### Tuning the strain normal to the plane of Pt4Bi7Sb (R3) by biaxial strain in the (0001) plane

The aim was to find the biaxial strain in the (0001) plane at which the strain normal to the plane of Pt4Bi7Sb (R3) reached −0.86 %, within 0.20 %. This was done with PET-OMat-S calculations in UPET 0.3.1. Runs could be performed only at -1.6, -0.8, +0.8 and +1.6 %.

At −1.6 %, the first run gave 1.89 %. The value so far was too high. Since a crystal that is stretched in a plane usually gets thinner across it, the next run used −0.8 %, which gave 0.87 %. A linear estimate from the last two runs put the target at about +0.56 %, so the next run was made at the nearest available setting, +0.8 %. It gave −0.97 %. That value was close enough to −0.86 %, and no further runs were made. In total the search took three runs.